Runs with LDA in SIESTA were made to find the pressure at which MgF2 (rutile) had a band gap of 6.824 eV, within 0.030 eV. Calculations could be carried out only at 0, 3, 6 and 9 GPa.

Starting at 3 GPa, the calculated value was 7.006 eV. The value was above the target. Since one run gave no direction, a second run followed at 9 GPa, giving 7.335 eV.

Following a straight line through the last two points, the target was expected at about -0.3 GPa. The next run, at 0 GPa, gave 6.826 eV. The result lay close enough to the target of 6.824 eV, so the search stopped here.